The task is to find, among 14 crystals that contain silicon, a crystal whose Debye temperature is 440 K, within 20 K. Each candidate is calculated in turn with PBE as implemented in CP2K.

For each candidate, the volume per atom from earlier calculations is given in the table below.

\begin{tabular}{lrr}
\hline
candidate & structure & volume per atom (Å³) \\
\hline
SiGe5N8 & F-43m & 10.075 \\
NbPtSi & half-Heusler & 18.160 \\
Si2Sn & I-4m2 & 25.303 \\
SiC & NiAs type & 8.421 \\
ZrSiO4 & F-43m & 23.809 \\
Si3Sn & Fmm2 & 25.320 \\
MoSi2 & P6\_222 & 13.528 \\
Si2N2O & Cmc2\_1 & 12.110 \\
SiGeS4 & I-4 & 23.973 \\
HfNiSi & half-Heusler & 16.106 \\
GaCuSi & half-Heusler & 16.416 \\
WMoSiC & P3m1 & 12.615 \\
SiGe2 & Pmn2\_1 & 22.733 \\
Nb3Si & Pm-3n & 16.694 \\
\hline
\end{tabular}

Among crystals that contain silicon, a larger volume per atom has mostly gone together with a lower Debye temperature in earlier results, and the choice of candidates is guided by this.

We start with GaCuSi, which gives 169 K.

The result lies below the target. Moving to a smaller volume per atom, we calculate SiGe5N8 (volume per atom 10.075 Å³) and find 813 K.

A straight line through the last two results puts the target at a volume per atom of about 13.748 Å³. Of the crystals left, MoSi2 comes nearest, with 13.528 Å³, and gives 680 K.

Because this is too high, the search moves to HfNiSi, a crystal with a larger volume per atom of 16.106 Å³. Its result is 408 K.

For the wanted crystal, the guiding rule and the computed results point to a volume per atom in the range from 13.528 Å³ to 16.106 Å³. None of the candidates not yet tried lies within that range, and so the search stops after the four runs. The nearest value we obtained was 408 K, for HfNiSi.